### Which of the crystals that contain aluminium comes closest to the target Young's modulus

The question for this part of the work was which of 10 crystals that contain aluminium reaches a Young's modulus of 288.8 GPa, within 8.0 GPa. We answered it with r2SCAN calculations in the unnamed plane-wave code, one candidate after another. Earlier calculations have already given the formation energy for every candidate, and these values are collected in the following table.

| candidate | formation energy (eV/atom) |
|---|---|
| Ti2AlB (P6_3/mmc) | −0.4017 |
| AlCuRu2 (I-4m2) | −0.1114 |
| Al5InAs6 (Pmm2) | −0.5854 |
| AlGa3Bi3P (Pmm2) | −0.0893 |
| LaAl2 (cubic Laves) | −0.5470 |
| Al3InO6 (R3) | −2.8834 |
| Th2AlH4 (I4/mcm) | −0.5132 |
| Al5RhMo2 (P4/mmm) | −0.2742 |
| LiAl (Fd-3m) | −0.1974 |
| AlIr (CsCl type) | −1.0370 |

The selection was guided by the trend seen earlier for crystals that contain aluminium, in which a higher formation energy mostly comes with a lower Young's modulus. For Al5RhMo2, the first candidate, the Young's modulus turned out to be 188.2 GPa. That was lower than wanted, so the search continued with AlIr, which has a lower formation energy at −1.0370 eV/atom. Its result was 286.3 GPa. With this result the sought crystal had been found, and no further candidates were examined.